The question is which pressure gives HfWO5 (I4mm) a lattice parameter c of 9.6813 Å, to within 0.0300 Å. I answered it with PBE calculations in VASP 6.6.1. Runs are only available at 0, 3, 6 and 9 GPa.

A first run at 9 GPa gives 9.0687 Å. Since pressure usually shortens the lattice parameters and the value so far is too low, 6 GPa is the next setting to try. It gives 9.3220 Å.

A straight line through the last two runs reaches the target at about 1.7 GPa. The nearest available setting is 3 GPa, which gives 9.5111 Å. The last two runs, joined by a straight line, put the target near 0.3 GPa. The closest available, 0 GPa, gives 9.6764 Å. This is within the tolerance, and the search is done.